We looked for the share of Zn replaced by Cd at which the formation energy of Mg3Zn5S8 (Pm) comes to -1.070 eV/atom, allowing a tolerance of 0.010 eV/atom. Each run used LDA in GPAW 26.7.0. Calculations are available only at the following settings: 0, 20, 60, 80 and 100 %.

At 0 %, the starting point, the result is -1.121 eV/atom. The first run sat at one end of the available settings and its value came out too low. That leaves only the settings on one side, so the next run uses 20 %, which gives -1.093 eV/atom. The direction was right, but the step fell short. The next run, at 60 %, gives -1.044 eV/atom. Here the available settings are simply too coarse. The target of -1.070 eV/atom falls between neighbouring settings 20 % and 60 %, and neither result is within the tolerance. Interpolating in a straight line gives about 39 %. The closest actual result is -1.093 eV/atom, for 20 %.